### Maximum zone-centre phonon frequency without LO shift across crystals of space group C2/m: looking for a match

Target: a maximum zone-centre phonon frequency without LO shift of 564.56 cm⁻¹, within 20.00 cm⁻¹, among 13 crystals of space group C2/m. Calculations are PBE in VASP, one candidate per run.

Earlier calculations give the following volumes per atom for the candidates:

```
candidate  volume per atom (Å³)
Sc5InN6                    11.8
Pb6Se5S                    29.6
NbW2Si6                    14.0
HfSi3O8                     9.1
Sc2Si2O7                   11.8
LiPSe2                     21.9
Na2CrInO4                  11.7
Al5Ag                      16.7
Sc5AlN6                    11.1
TiSi3O8                     8.7
Hf3TiO8                    12.2
ZrSi3O8                     9.2
MgZnO2                      9.9
```

Previous results for crystals of space group C2/m link a larger volume per atom with a lower maximum zone-centre phonon frequency without LO shift in most cases, and I choose the next candidate with that in mind. For Na2CrInO4, the first candidate, the result is 503.59 cm⁻¹. Below target. Next candidate: MgZnO2, volume per atom 9.9 Å³, which is smaller. It gives 519.47 cm⁻¹. That falls short, so I went to a smaller volume per atom with HfSi3O8 (9.1 Å³): 860.24 cm⁻¹. That is too high, so next is a crystal with a larger volume per atom: ZrSi3O8, at 9.2 Å³. It gives 849.30 cm⁻¹. Stopping the search. By the guiding rule and what I have computed, the volume per atom of the crystal I am after should sit between 9.2 Å³ and 9.9 Å³. None of the remaining candidates lies there. Closest so far: MgZnO2, at 519.47 cm⁻¹.